The question is which biaxial strain in the (0001) plane brings the maximum zone-centre phonon frequency without LO shift of WMoS4 (P-6m2) to 458.3 cm⁻¹, within 0.9 cm⁻¹. Calculations with PBE+D3(BJ) in GPAW 26.7.0 answer it. The set of possible settings is limited to -2, -1, 0, +1 and +2 %.

Starting at 0 % yields 467.8 cm⁻¹. Too high. A probe at -1 % is needed to find the direction. It yields 472.0 cm⁻¹. A straight line through the last two results points to roughly +2.3 %. The next run uses +2 %, the nearest setting. It yields 458.1 cm⁻¹. This meets the target of 458.3 cm⁻¹ within the tolerance. The search stops after three runs.

Below is the full list of runs, from first to last.

| strain (%) | max. phonon at Γ, no LO shift (cm⁻¹) |
|---|---|
| 0 | 467.8 |
| -1 | 472.0 |
| 2 | 458.1 |